Which biaxial strain in the (0001) plane gives TiMnO3 (R3c) the band gap I wanted

At what biaxial strain in the (0001) plane does TiMnO3 (R3c) reach a band gap of 1.60 eV, within 0.02 eV? I worked it out with mBJ calculations in VASP 6.6.1. The structures were relaxed beforehand with r2SCAN, not with the method used for these values. Keep in mind that I can only compute at -3, -1.5, 0, +1.5 and +3 %.

First I tried 0 %. That gives 1.73 eV.
That is too high, and one run doesn't tell me which way to go, so I made a second run at -3 %. It gives 1.49 eV.
A straight line through the last two runs reaches the target at about -1.6 %. The nearest setting I can use is -1.5 %, which gives 1.61 eV.
That falls inside the tolerance, and the search took three runs in total.